Goal: find the share of Ag replaced by Pt that gives Al2AgAu (P-1) a formation energy of -0.223 eV/atom, to within 0.020 eV/atom. Each run is a PET-OMat-S calculation in UPET 0.3.1. We can only run the calculations at 0, 25, 50, 75 and 100 %.

We start at 100 %. The result is -0.680 eV/atom. After a first run at the end of the range that came out too low, only one direction is left. 50 % gives -0.461 eV/atom. The value moved toward the target but stopped short. At 25 %, further on, it is -0.345 eV/atom. Still short of the target. We go on to 0 %, which gives -0.231 eV/atom. That matches -0.223 eV/atom within the tolerance, and the search is done.